Search over number of layers for the minimum direct gap of GaSe (R3m)

The aim was a minimum direct gap of 2.60 eV for GaSe (R3m), with a tolerance of 0.06 eV, reached by varying the number of layers. All runs were done in GPAW 26.7.0 at the PBE0@PBE level. The crystal structures had been relaxed with rev-vdW-DF2 before these calculations. Runs were available for 1, 2, 3 and 4 layers, and only for these.

At 1 layer, the starting point, the result was 3.59 eV. Next came 2 layers, which gave 2.90 eV. It was chosen because the first run, made at an extreme setting, had given a value that was too high, leaving settings on one side only.

Moving in the same direction, the next run was at 4 layers, which gave 2.45 eV. The target lay between the results at 2 layers and 4 layers, so 3 layers, between them, was run next. It gave 2.60 eV. Since this met the target within the tolerance, the search was complete after four runs.